**Screening crystals of space group Pm by Young's modulus**

The aim is to find, among 12 crystals of space group Pm, one with a Young's modulus of 71.80 GPa, within 10.00 GPa. Candidates are calculated one by one with PET-OMat-S in UPET. The table lists the mean nearest-neighbour distance of each candidate, taken from earlier calculations.

```json
[
  {"candidate": "CoPd2PtSi4", "mean nearest-neighbour distance (Å)": 2.3726},
  {"candidate": "In6SbAsP4", "mean nearest-neighbour distance (Å)": 2.6085},
  {"candidate": "Si5Ge4Pb3C4", "mean nearest-neighbour distance (Å)": 2.1521},
  {"candidate": "Ta2NbMoP4", "mean nearest-neighbour distance (Å)": 2.5014},
  {"candidate": "CoPt2RuSi4", "mean nearest-neighbour distance (Å)": 2.3860},
  {"candidate": "Ti2NiIrSi4", "mean nearest-neighbour distance (Å)": 2.4187},
  {"candidate": "CsK3Ag2Bi2", "mean nearest-neighbour distance (Å)": 3.2819},
  {"candidate": "Be2Ge2AsP3", "mean nearest-neighbour distance (Å)": 2.2409},
  {"candidate": "Zr2Hf4C5N", "mean nearest-neighbour distance (Å)": 2.3096},
  {"candidate": "Ce2Br3Cl3", "mean nearest-neighbour distance (Å)": 2.9757},
  {"candidate": "Ag3Au2PdSn2", "mean nearest-neighbour distance (Å)": 2.9226},
  {"candidate": "ZnAl6SiN8", "mean nearest-neighbour distance (Å)": 1.8454}
]
```

Earlier results for crystals of space group Pm show that those with a larger mean nearest-neighbour distance mostly have a lower Young's modulus. This guides the choice of candidate.

The first candidate is Ti2NiIrSi4, with a Young's modulus of 136.09 GPa.

The result exceeds the target, so a crystal with a larger mean nearest-neighbour distance follows. In6SbAsP4, with 2.6085 Å, gives 68.95 GPa.

This is the crystal that was looked for, so the search ends.